**Setting the mean nearest-neighbour distance of Fe6CoPt (P4/mmm) through the biaxial strain in the (001) plane**

We search for the biaxial strain in the (001) plane that brings the mean nearest-neighbour distance of Fe6CoPt (P4/mmm) to 2.518 Å ± 0.002 Å. All runs use PET-OMat-S in UPET. Runs are possible only at 0, +1, +2 and +3 %.

At 0 %, the first run gives 2.500 Å. The value so far is too low. Since stretching a crystal usually moves its atoms apart, the next setting is +1 %. It gives 2.507 Å.

A linear estimate from the last two runs puts the target near +2.6 %. We run at +3 %, the closest setting, and get 2.524 Å. From a straight line through the last two points, the target lies at about +2.3 %. The run at +2 % gives 2.515 Å. Between +2 % and +3 % there is no further setting to try. Their results enclose 2.518 Å, yet neither is within the tolerance. The closer one is +2 %, at 2.515 Å. A linear estimate places the target near +2.3 %.